Target: a volume per atom of 13.13 Å³ for ReWO6 (P4/mmm), with a tolerance of 0.03 Å³. We vary the pressure and calculate each case with PBE in SIESTA 5.4.2. The settings we can actually compute are 0, 3, 6, 9 and 12 GPa, and no others.

At 0 GPa the result is 13.72 Å³. We are too high at the moment. We know that pressure lowers the volume per atom. That points to 3 GPa, which gives 13.56 Å³.

Drawing a line through the last two points puts the target near 11.1 GPa. We take 12 GPa, the closest option, and get 13.13 Å³. This is close enough to 13.13 Å³, within the tolerance. The search ends after three runs.